**Tuning the minimum direct gap of Ge2NF (Aem2) by pressure**

We search for the pressure that brings the minimum direct gap of Ge2NF (Aem2) to 1.214 eV within 0.020 eV, using GLLB-SC in GPAW. Before these calculations, we relax the crystal structures with rev-vdW-DF2. Runs are available at 0, 1.5, 3 and 4.5 GPa and at no other setting.

At 0 GPa, the first calculation yields 1.594 eV.

The opening run at the edge of the range returns a value above the target. That leaves settings on one side only, and 3 GPa comes next, with a result of 1.279 eV.

Since the last step goes the right way but stops short, we move on to 4.5 GPa and get 1.203 eV.

The result lies within the tolerance, which ends the search after three runs.

From an interpolation between the runs, we estimate that 4.28 GPa gives exactly 1.214 eV.